Calculations with MEAM in LAMMPS are used to find out at which strain along [11-20] under uniaxial stress the mean nearest-neighbour distance of AlN (wurtzite) equals 1.877 Å, to within 0.001 Å. No run can be made at settings other than -4.5, -3, -1.5 and 0 %.

The starting point is 0 %, and the result there is 1.893 Å.

The next setting follows from the fact that stretching a crystal usually moves its atoms apart. Since the value so far is too high, the run is made at −3 %, and the result is 1.883 Å.

A linear estimate from the last two results places the target near −4.8 %. The next run is therefore at −4.5 %, the closest setting available, and it gives 1.877 Å.

This meets the target: at −4.5 %, the result is 1.877 Å. In total, three runs were needed.